We seek the pressure at which the band gap of Zn2CdHgS4 (P3m1) comes to 1.72 eV, within 0.01 eV. Each run is a calculation with HSE06@PBE in GPAW. The crystal structures had been relaxed beforehand with a different method, PBE. The available runs are limited to 0, 2, 4, 6 and 8 GPa.

The first run, at 0 GPa, gives 1.59 eV. With the first run at the edge of the range and its value too low, one side of the range is closed. The next run is at 2 GPa. Its value is 1.66 eV. By a linear estimate, the target lies at about 3.7 GPa. The closest setting we can use is 4 GPa, which gives 1.73 eV. This value is close enough to the target of 1.72 eV. No further run is needed.